### Biaxial strain in the (0001) plane as a handle on the density of Zr2Ti2MoC5 (R3m)

The task is to find the biaxial strain in the (0001) plane that brings the density of Zr2Ti2MoC5 (R3m) to 6.666 g/cm³, within 0.020 g/cm³, using PBEsol in Quantum ESPRESSO 7.5. Here the choice is fixed in advance: a run is possible at -1.5, 0, +1.5 and +3 % and at no other setting.

We start at 0 % and get 6.542 g/cm³.

So far the result is too low. We know that stretching a crystal usually lowers its density. That points us to -1.5 %, which comes out at 6.679 g/cm³.

Here the result is inside the tolerance, and the search is done after two runs.